Using PBE in VASP, candidates from 11 crystals that contain hydrogen are calculated one after the other until one has a density within 0.3 g/cm³ of 3.6 g/cm³.

Known mean atomic mass for all candidates:

```
candidate	mean atomic mass (u)
CuOsH6 (Fm-3m)	32.48
BaH4 (P6/mmm)	28.27
BaBe5H10 (Pm)	12.03
Pb8H (P-3m1)	184.29
Mg2H3 (P6/mmm)	10.33
Hf3H8 (P1)	49.41
Cs3H (I4/mmm)	99.93
Bi3H2 (R-3m)	125.79
Ba8H (Fm-3m)	122.18
W4HS8 (P1)	76.37
BaMg2H3 (P-3m1)	31.49
```

Within crystals that contain hydrogen, earlier results mostly pair a higher mean atomic mass with a higher density. The selection follows this.

1. The search starts with Bi3H2, whose density comes out at 9.5 g/cm³.
2. Too high. Next is BaH4, which has a lower mean atomic mass (28.27 u), giving 3.1 g/cm³.
3. The two most recent results, joined by a straight line, point to a mean atomic mass of roughly 35.89 u. CuOsH6, with 32.48 u, is the nearest remaining candidate, and its calculation gave 5.6 g/cm³.
4. The result lies above the target, so the search moves to a lower mean atomic mass. BaMg2H3, at 31.49 u, gives 3.3 g/cm³.

BaMg2H3 meets the target with 3.3 g/cm³, after four runs.